### Screening of point defects in crystals that contain tin by change in volume per atom

Which of 9 point defects in crystals that contain tin has a change in volume per atom of 0.88 %, within 0.10 %? The change in volume per atom is calculated with PBE+D3(BJ) in GPAW, one candidate at a time.

The distance to the site's neighbours of each candidate, taken from earlier calculations, is listed below.

\begin{tabular}{lrrr}
\hline
candidate & crystal structure & defect & mean distance to neighbours (Å) \\
\hline
SnS2 & CdI2 type & Sb-doped, −2.4\% biaxial strain in the (0001) plane, cell of 27 atoms & 2.601 \\
TiSn2Se4S2 & P3m1 & 12.5\% Nb & 2.491 \\
Sn3SeS5 & P3m1 & Te-doped, cell of 36 atoms & 2.859 \\
PtSnSe2S2 & Pm & Br-doped, cell of 24 atoms & 2.854 \\
Sn2TeS3 & P3m1 & Se-doped, cell of 24 atoms & 2.695 \\
PtSn2Se5S & Cm & 20\% As & 2.656 \\
Sn4Se7S & P3m1 & I-doped, cell of 36 atoms & 3.077 \\
WSnSe2S2 & P3m1 & Mo-doped, cell of 24 atoms & 2.523 \\
ReMoSn2S8 & Pmm2 & Bi-doped, cell of 24 atoms & 2.734 \\
\hline
\end{tabular}

The selection was guided by earlier results for point defects in crystals that contain tin, according to which those with a larger distance to the site's neighbours mostly have a larger change in volume per atom.

The search begins with TiSn2Se4S2 with 12.5% Nb, which gives −0.48 %. Too low. Next is Sb-doped SnS2, whose distance to the site's neighbours is larger (2.601 Å). Result: −0.06 %. From a straight line through the latest two points, a distance to the site's neighbours of about 2.847 Å is expected. Br-doped PtSnSe2S2 (2.854 Å) is calculated next: 0.86 %. This result meets the target of 0.88 %, so the crystal sought has been found, after three runs.